## Finding the biaxial strain in the (001) plane that gives Ca3In (Fm-3m) its target strain normal to the plane

The question for Ca3In (Fm-3m) is at which biaxial strain in the (001) plane its strain normal to the plane reaches 1.36 %, within 0.30 %. We are answering it with PBEsol calculations in VASP. Only -2, -1, +1 and +2 % are open to us as settings for the runs.

The first run, at +1 %, gives -1.24 %. So far the result is too low. Since a crystal that is stretched in a plane usually gets thinner across it, we moved to -2 % next, and that gave 2.84 %. From the last two points, a straight line hits the target at roughly -0.9 %. The closest setting on offer is -1 %, with a result of 1.35 %. This meets the target of 1.36 % within the tolerance, and the search is finished.